Tuning the mean nearest-neighbour distance of Sn2Se6C (C222) by pressure

At which pressure does Sn2Se6C (C222) have a mean nearest-neighbour distance of 2.2285 Å, within 0.0020 Å? This is determined with PET-OMat-S+D3(BJ) calculations in UPET 0.3.1. Permitted settings for the runs are 0, 1.5, 3 and 4.5 GPa. Intermediate values are not available.

Starting at 0 GPa gives 2.2553 Å.

The value is too high. Since pressure usually brings the atoms closer together, the next run uses 1.5 GPa, which gives 2.2397 Å.

A straight line through the last two runs reaches the target near 2.6 GPa. The nearest available setting, 3 GPa, gives 2.2273 Å.

This is close enough to 2.2285 Å. The search is complete.